### Screening crystals that contain fluorine for a crystal with a given band gap

Which of 12 crystals that contain fluorine has a band gap of 5.814 eV, within 0.300 eV? We answer this by calculating candidates one by one with LDA in the unnamed code.

We begin from the formation energy of each candidate, known from earlier calculations and shown in the table below.

| candidate | structure | formation energy (eV/atom) |
|---|---|---|
| CaF2 | fluorite | −4.2213 |
| CaHfF6 | Fm-3m | −4.0469 |
| CuRhF8 | Imm2 | −1.4632 |
| Zr2HfWF12 | R-3m | −3.1339 |
| Ga2In2Bi3F3 | R3 | −0.9149 |
| CaZrF6 | Fm-3m | −4.0300 |
| Tl4GeSnF12 | P-3m1 | −2.3837 |
| HfTl4SnF12 | P-3m1 | −2.7098 |
| Ga2In2Sb3F3 | R3 | −0.9128 |
| CaSnF6 | Fm-3m | −3.2506 |
| Ga2In2N3F3 | R3 | −1.2138 |
| CaSiF6 | Fm-3m | −3.7563 |

For crystals that contain fluorine, a higher formation energy mostly goes with a smaller band gap, as earlier results show. We use this to choose among the candidates.

Starting with CuRhF8, we obtain 0.000 eV. That falls short, so a crystal with a lower formation energy is next. For CaZrF6, with a formation energy of −4.0300 eV/atom, we find 7.104 eV. Following a straight line through the previous two results leads to a formation energy of about −3.5639 eV/atom, so the next candidate is CaSiF6, at −3.7563 eV/atom. It gives 7.438 eV. With CaSiF6 the result moved away from the target, so the formation energy does not account for everything. Being above the target, this points to a higher formation energy, so we try Zr2HfWF12 at −3.1339 eV/atom. It yields 0.000 eV. The last two results, taken along a straight line, point to a formation energy of about −3.6204 eV/atom. Among those left, CaSnF6 with −3.2506 eV/atom is nearest, and it gives 5.753 eV. The result for CaSnF6, 5.753 eV, is within the tolerance, so the search ends here after five runs.